We look for a density of 2.62 g/cm³, within 0.30 g/cm³, among 14 crystals of space group I-42m. The density is calculated with HSE06 in VASP 6.6.1, one candidate at a time. The table below gives the known mean atomic mass of each candidate.

```
candidate,mean atomic mass (u)
Zn2InCuS4,54.7
ScGaAg2S4,57.3
HfSn3O8,55.2
CdAg2I4,119.4
Hf3SnO8,65.2
Mg2InAgS4,49.9
Mg2AlAgS4,39.0
Mg2GaAgS4,44.3
LiInCd2Se4,82.8
LiMg2GaS4,31.7
Zr3TiO8,37.5
Mg2AlCuTe4,81.2
ZrHf3O8,62.9
Mg2InCuS4,44.4
```

Earlier results give us a rule of thumb for crystals of space group I-42m. When the mean atomic mass is higher, the density is mostly higher too. This guides which candidate we try. First candidate: Mg2InCuS4. Its density is 3.33 g/cm³. That is too high. So next we pick a crystal with a lower mean atomic mass: Zr3TiO8, at 37.5 u. It gives 5.66 g/cm³. The result for Zr3TiO8 moved away from the target. That goes against the rule of thumb. So the mean atomic mass is not all that counts. The search goes on. We are above the target. So we look for a lower mean atomic mass. LiMg2GaS4, at 31.7 u, gives 2.46 g/cm³. It meets the target within the tolerance. We have found our crystal.